Candidates: 13 crystals that contain titanium. Wanted: a longitudinal speed of sound of 6.280 km/s, tolerance 0.200 km/s. The longitudinal speed of sound is computed candidate by candidate with PBEsol in the unnamed code.

Earlier calculations give the volume per atom for every candidate. These values are listed here.

<table>
<tr><th>candidate</th><th>volume per atom (Å³)</th></tr>
<tr><td>ZrTiTaSi6 (P2)</td><td>14.77</td></tr>
<tr><td>Ti3Mo3Si4 (Amm2)</td><td>14.35</td></tr>
<tr><td>HfTiC2 (P4/mmm)</td><td>11.15</td></tr>
<tr><td>TiTaNbN3 (I4mm)</td><td>10.13</td></tr>
<tr><td>TiAg3 (P4/mmm)</td><td>16.51</td></tr>
<tr><td>KTiS2 (P-3m1)</td><td>19.91</td></tr>
<tr><td>Zr2TiNbN4 (P-6m2)</td><td>10.80</td></tr>
<tr><td>Ti3AlC (Pm-3m)</td><td>14.20</td></tr>
<tr><td>Ti4AlSiN2 (P-6m2)</td><td>12.44</td></tr>
<tr><td>TiTaW2 (P4/mmm)</td><td>16.06</td></tr>
<tr><td>Ti2TaW5 (I4/mmm)</td><td>15.77</td></tr>
<tr><td>TiNbAlC (P-6m2)</td><td>13.91</td></tr>
<tr><td>TiPtSi2 (Pmmm)</td><td>13.95</td></tr>
</table>

Guide for this search: among crystals that contain titanium, those with a larger volume per atom mostly have a lower longitudinal speed of sound. This comes from earlier results.

First: TiAg3. Result: 4.256 km/s. The value is too low, so the search moves to a smaller volume per atom. Ti4AlSiN2 has 12.44 Å³, and its result is 8.620 km/s. Linear estimate: volume per atom about 14.62 Å³. Closest left: ZrTiTaSi6, at 14.77 Å³. Value: 7.423 km/s. The two latest results on a straight line point to a volume per atom near 16.99 Å³. Of the remaining crystals, TiTaW2 is closest, with 16.06 Å³. It gives 4.568 km/s. Drawing a straight line through the last two results gives a volume per atom of about 15.29 Å³. Ti2TaW5, at 15.77 Å³, is the nearest candidate left. Its result is 4.670 km/s. No crystal found. Expected volume per atom: between 14.77 Å³ and 15.77 Å³, going by the results and the rule used to guide the search. No candidate left to try lies in that interval. Best result was ZrTiTaSi6, with 7.423 km/s.